The question addressed here is at which biaxial strain in the (0001) plane the Fermi velocity of AlWN2 (P3m1) comes to 2.396 ×10⁵ m/s within 0.006 ×10⁵ m/s. Calculations with r2SCAN in GPAW 26.7.0 provide the answer. Calculations are available only at the settings -1.2, 0, +1.2 and +2.4 %.

A first calculation at -1.2 % yields 2.438 ×10⁵ m/s. The value from the first run, made at the end of the available range, is too high. The search accordingly moves to the settings that remain on one side, beginning with +1.2 %, which gives 2.357 ×10⁵ m/s.

Following a straight line through the two latest results leads to about 0.0 %. The nearest setting, 0 %, produces 2.394 ×10⁵ m/s. This is within the tolerance, and the search ends after three runs.